# Determination of the pressure at which PtMo3 (Pm-3n) attains a target density

The pressure at which the density of PtMo3 (Pm-3n) reaches 13.85 g/cm³, within 0.08 g/cm³, was sought by calculations at the AM05 level with SIESTA 5.4.2. Runs are available at 0, 5, 10 and 20 GPa only.

At 0 GPa, a value of 13.20 g/cm³ was obtained in the first run. A value that is too low has been obtained up to this point. Since pressure raises the density, the setting 5 GPa is selected next, and the result is 13.41 g/cm³. A straight line through the last two runs reaches the target at about 15.5 GPa. The nearest available setting, 20 GPa, was used next and gave 14.00 g/cm³. Since the target is bracketed by the runs at 5 GPa and 20 GPa, 10 GPa was chosen as an intermediate setting. It yielded 13.61 g/cm³. The search is ended without a suitable setting. For the neighbouring settings 10 GPa and 20 GPa, results on either side of 13.85 g/cm³ were obtained, and neither lies within the tolerance. The nearest result, 14.00 g/cm³, was given by 20 GPa. Linear interpolation between the two places the target at about 16.2 GPa.